Finding the biaxial strain in the (11-20) plane that gives ScZnInO4 (R3m) the wanted minimum direct gap

Goal: find the biaxial strain in the (11-20) plane that brings the minimum direct gap of ScZnInO4 (R3m) to 2.211 eV within 0.010 eV, using r2SCAN calculations in VASP. My runs are limited to 0, +0.75, +1.5 and +2.25 %.

A first calculation at +1.5 % yields 2.187 eV.
That is too low, and one run does not tell me which direction to go, so I tried +0.75 % next. It gives 2.245 eV.
Conclusion: no available setting gives 2.211 eV within tolerance. The results for +0.75 % and +1.5 %, which sit next to each other, fall on either side of it. +1.5 % comes closest with 2.187 eV. Interpolating linearly between the two, I expect the target at about +1.19 %.